To find out at which share of Te replaced by Se the mean nearest-neighbour distance of B2TeC (single layer) equals 1.7581 Å within 0.0030 Å, a series of PET-OMat-S runs was made in UPET 0.3.1. Runs exist for 0, 25, 50, 75 and 100 % and for no other settings.

A first calculation at 0 % comes out at 1.7998 Å. An extreme setting was tried first. The value there is too high. Only one direction is left open. Setting 25 % is run next. It yields 1.7843 Å. From the last two runs, a linear estimate gives roughly 67 %. The next run is at 75 %, the nearest available, and gives 1.7564 Å. That result is within the tolerance, which ends the search.